This page records a search for the strain along [001] under uniaxial stress that brings the band gap of Sr2ZrO4 (I4/mmm) to 5.126 eV (tolerance 0.007 eV), using HSE06@PBE as implemented in GPAW. All calculations start from structures relaxed with PBEsol. Results can be obtained at -2.4, -1.6, -0.8 and 0 %, but not at intermediate or further settings.

The value obtained at −2.4 %, the starting point, is 4.978 eV. The value from the first run, taken at an end of the range, was too low. Since the search cannot go further in that direction, it proceeds to −1.6 %, where the value is 5.029 eV. A straight line through the last two runs reaches the target at about −0.08 %. The nearest available setting, 0 %, gives 5.126 eV. As this lies within the tolerance around the target value, 5.126 eV, the search stops here after three runs.